The task is to locate the strain along [111] under uniaxial stress for which the density of BP (zinc blende) equals 3.115 g/cm³, with a tolerance of 0.005 g/cm³. All runs use PBEsol in VASP. Calculations are available only at -4.5, -3, -1.5 and 0 %, so the question can be answered only for these settings.

For the first run, at 0 %, the value obtained is 3.003 g/cm³. It is known that stretching a crystal usually lowers its density. With the current value too low, the search therefore continues at −3 %, where the result is 3.076 g/cm³.

Drawing a straight line through the two most recent results puts the target near −4.6 %. The closest setting that can be used, −4.5 %, yields 3.113 g/cm³. This lies within the tolerance, and the search ends.